The task is to find, among 12 films that contain lithium, a crystal with an electron affinity of 1.7 eV, to within 0.2 eV. Each candidate is calculated separately with PBEsol in CP2K. These calculations start from structures relaxed with r2SCAN.

Earlier calculations give the band gap for every candidate. These values are collected in the following table.

| candidate | crystal structure | film | band gap (eV) |
|---|---|---|---|
| LiGaPb2O6(10-10) | P-31m | 9.3 Å | 0.4 |
| Li2MgZrO4(100) | I-4m2 | 10.5 Å | 3.1 |
| LiSbO3(11-20) | R-3 | 5.2 Å | 1.9 |
| Li5AlO4(010) | Pmmn | 12.8 Å | 3.3 |
| LiBO2(010) | P2_1/c | 8.7 Å | 5.3 |
| Li2CN2(100) | I4/mmm | 3.7 Å | 3.7 |
| LiNbO3(11-20) | R3c | 10.3 Å | 3.2 |
| LiBC(11-20) | P6_3/mmc | 5.5 Å | 0.8 |
| Li5NCl2(11-20) | R-3m | 9.0 Å | 1.7 |
| Li4PH(001) | I4_1/a | 6.0 Å | 1.5 |
| Li2SiO3(110) | Cmc2_1 | 14.0 Å | 4.3 |
| LiHC2O2(010) | P-1 | 14.1 Å | 3.0 |

Earlier results for films that contain lithium show that those with a larger band gap mostly have a smaller electron affinity. This guides the choice of the next candidate. For Li5NCl2(11-20), the first candidate, the calculation gives 2.0 eV. The value is too high. LiHC2O2(010), with a larger band gap of 3.0 eV, comes next and gives 3.3 eV. Against expectation, LiHC2O2(010) moved the result away from the target. The band gap alone does not decide, and the search continues. Since the value is above the target, the next choice is Li2SiO3(110), whose band gap is larger at 4.3 eV. The result is 1.4 eV. Drawing a straight line through the last two results gives a band gap of about 4.1 eV for the target. Next, then, is Li2CN2(100) (3.7 eV), with 1.3 eV. The result for Li2CN2(100) moved away from the target, against the rule of thumb. The band gap is therefore not all that counts, and the search goes on. Since the value is below the target, the next choice is Li5AlO4(010), whose band gap is smaller at 3.3 eV. The result is 1.6 eV. The search ends with this crystal, which meets the target after five runs.